Which of 13 crystals that contain fluorine has a band gap of 1.65 eV, within 0.20 eV? The candidates were calculated one at a time with PBE+D3(BJ) in VASP 6.6.1 to answer this.

The candidates are listed below together with their mean atomic mass, known in advance.

| candidate | mean atomic mass (u) |
|---|---|
| BiTeF (P6_3mc) | 118.5 |
| TaSbF8 (P2/m) | 45.5 |
| SbI3F8 (P-1) | 54.5 |
| Cu4C2N3F3 (P-62m) | 31.4 |
| SrLi4Se2F2 (P4/mmm) | 34.6 |
| MoPF (P-6m2) | 48.6 |
| TiSnF8 (Cmmm) | 31.9 |
| TaPF (P3m1) | 77.0 |
| SbOF (Pna2_1) | 52.3 |
| SnBiF (P3m1) | 115.6 |
| CdHgPF (P-6m2) | 90.7 |
| NbF5 (I4/m) | 31.3 |
| MgF2 (R-3m) | 20.8 |

The choice of candidates was guided by a trend seen earlier for crystals that contain fluorine: where the mean atomic mass is higher, the band gap is mostly smaller. The first candidate is SnBiF, whose band gap comes out as 0.00 eV. As the result falls short of the target, CdHgPF, with a lower mean atomic mass of 90.7 u, is calculated next and gives 0.00 eV. Since the result lies below the target, the next candidate has a lower mean atomic mass. It is SbI3F8, at 54.5 u, and it gives 1.52 eV. That matches 1.65 eV within the tolerance, so this crystal is the one being looked for.